### Share of Ba replaced by Sr required for a target lattice parameter c in Ba2HgBi2 (Ibam)

We want to find the share of Ba replaced by Sr that brings the lattice parameter c of Ba2HgBi2 (Ibam) to 7.2191 Å, within 0.0100 Å. The lattice parameter c is calculated with PBE+D3, using CP2K. Runs are possible at 0, 25, 50, 75 and 100 % and at no other setting.

A first run at 50 % gives 7.2997 Å. Since the result is too high and the direction is not known from a single run, we try 0 %. This gives 7.4164 Å. A straight line through the last two runs reaches the target at about 85 %. The nearest available setting is 75 %, which gives 7.2131 Å. That result is close enough to 7.2191 Å, and the search stops.